For Ta2C (CdI2 type), the basal-plane Drude plasma energy should reach 3.529 eV, give or take 0.005 eV. The setting varied is the pressure, and each run uses PBEsol in the unnamed code. Runs are available only at the following settings: 0, 3, 6 and 9 GPa.

Starting at 3 GPa, the calculation gives 3.500 eV. That is too low. One run does not show which way to go, so a second run follows at 9 GPa. It gives 3.563 eV. A straight line through the last two runs reaches the target at about 5.8 GPa. The nearest available setting is 6 GPa, which gives 3.529 eV. The result lies within the tolerance, and the search is finished.

Here is the full list of runs, kept in the order in which they were made.

```
pressure (GPa)  basal-plane Drude plasma energy (eV)
3                                              3.500
9                                              3.563
6                                              3.529
```